Which of 10 crystals that contain phosphorus has a bulk modulus of 41 GPa, within 5 GPa? We calculated the bulk modulus with PET-OMat-S in UPET 0.3.1, one candidate at a time.

As a starting point, the table below lists the formation energy of each candidate as obtained in earlier calculations.

\begin{tabular}{lr}
\hline
candidate & formation energy (eV/atom) \\
\hline
In2B2AsP3 (Pm) & 0.2153 \\
Ti4NiP (P4/mcc) & -0.6274 \\
InCuPI (I2\_12\_12\_1) & -0.1920 \\
Al4InP4N (R3m) & -0.4670 \\
Mn3Co3AsP2 (P-62m) & -0.4917 \\
Fe2Ni2AsP (R-3m) & -0.2696 \\
Na4Ag5P3 (P-1) & -0.1248 \\
Ag3PTe4 (I-42m) & 0.0006 \\
Ta2CrMoP4 (P3m1) & -0.7234 \\
BeGeAsP (R3m) & -0.1525 \\
\hline
\end{tabular}

The choice of candidates was guided by earlier results for crystals that contain phosphorus, in which a higher formation energy mostly goes with a lower bulk modulus.

We began with Ta2CrMoP4, for which the bulk modulus is 194 GPa.

The value lies above the target. The next candidate, Ag3PTe4, has a higher formation energy of 0.0006 eV/atom and gives 40 GPa.

This agrees with the target of 41 GPa within the tolerance, so this crystal is the one sought, identified after two runs.